This section seeks the biaxial strain in the (010) plane for which Cd4SiGeO8 (P2/m) attains a minimum direct gap of 1.27 eV, allowing a deviation of 0.02 eV. The minimum direct gap is calculated with r2SCAN using VASP 6.6.1. Runs were possible at 0, +0.8, +1.6 and +2.4 % only, and the discussion below is confined to these settings.

The search begins at 0 %, where the result is 1.38 eV.

The value obtained at the extreme setting used first is too high. This leaves only the settings on one side to be examined, beginning with +0.8 %, for which the calculation gives 1.27 eV. The deviation from the target is within the tolerance. The search is accordingly complete after two runs.